For 13 crystals that contain fluorine, the density is not yet known. The crystal that reaches 5.32 g/cm³, within 0.20 g/cm³, is located by calculating the candidates successively with PBEsol in GPAW 26.7.0. The following table gives the mean atomic mass of every candidate, which is available beforehand:

```
candidate                 mean atomic mass (u)
GaF3 (ReO3 type)                            32
CsBiF6 (R-3)                                57
Au4NF (P-43m)                              137
MgZn3F8 (Immm)                              31
Hf2Te2HF3 (Fmmm)                            84
BaCaF4 (R-3m)                               42
InH2F (P4/mmm)                              34
K2FeAgF6 (Fm-3m)                            36
Ba2SiGeF12 (C2/m)                           38
NaBF4 (Cmcm)                                18
KHgF3 (cubic perovskite)                    59
Tl3SeO4F (I4/mcm)                           86
Rb2CdPbF6 (P4/mmm)                          60
```

Within crystals that contain fluorine, earlier calculations show that a higher density mostly accompanies a higher mean atomic mass. Candidates are chosen with this in mind.

1. Tl3SeO4F is calculated first and gives 7.85 g/cm³.
2. A lower mean atomic mass is called for, as the last value was too high. For CsBiF6, with a mean atomic mass of 57 u, the calculation gives 4.98 g/cm³.
3. On a linear estimate from the two most recent results, the target corresponds to a mean atomic mass near 60 u. The closest remaining candidate is Rb2CdPbF6, at 60 u. Its result is 5.14 g/cm³.

This crystal therefore meets the requirement, and the search ends.